The aim is to find the strain along [1-100] under uniaxial stress at which the uniaxial stress of Co2AgPd (P-6m2) reaches -3.071 GPa, within 0.300 GPa. This is determined by calculations with PBE in VASP. Runs can be carried out at -1.6, -0.8, +0.8 and +1.6 % and at no other settings.

At +1.6 %, the first calculation yielded 2.766 GPa. As the result is too high and more stretching needs more tensile stress, the search was moved accordingly. With +0.8 %, 1.418 GPa was obtained. Joining the last two results by a straight line puts the target at roughly -1.86 %. At -1.6 %, the nearest available setting, the result was -3.030 GPa. This lies within the tolerance, and the search was completed.